# Step by step: screening crystals that contain potassium for their effective electron mass

Which of 11 crystals that contain potassium has an effective electron mass of 0.31 mₑ, within 0.01 mₑ? We calculate the effective electron mass with PBE in GPAW 26.7.0, one candidate at a time. Before we start, it helps to look at the band gap of each candidate, which is known from earlier calculations.

| candidate | band gap (eV) |
|---|---|
| K2NaCl3 (I4/mmm) | 4.88 |
| KNa3O2 (Pn-3m) | 1.51 |
| Cs2K2Ag2BiSb (Pm) | 0.93 |
| KH3F4 (R-3c) | 7.30 |
| K8Ag2Au2Bi3Sb (Cm) | 0.95 |
| KAuBr2 (P-3m1) | 0.95 |
| CsRb2KI2Br2 (I-4m2) | 3.83 |
| K3NaSe2 (P-4m2) | 1.99 |
| KNaTaNbO6 (Pmmm) | 1.84 |
| K5Br2Cl3 (C2/m) | 4.57 |
| CsK3Ag2BiSb (Pm) | 0.87 |

For crystals that contain potassium, earlier results suggest that a larger band gap usually goes with a larger effective electron mass. This helps us decide which candidate to try.

Starting with CsRb2KI2Br2, we get an effective electron mass of 0.38 mₑ.

The result is above the target. Following the rule of thumb, we move to a smaller band gap and choose K3NaSe2 (1.99 eV), which gives 0.31 mₑ.

This is within the tolerance of the target, so this crystal is the one we were looking for.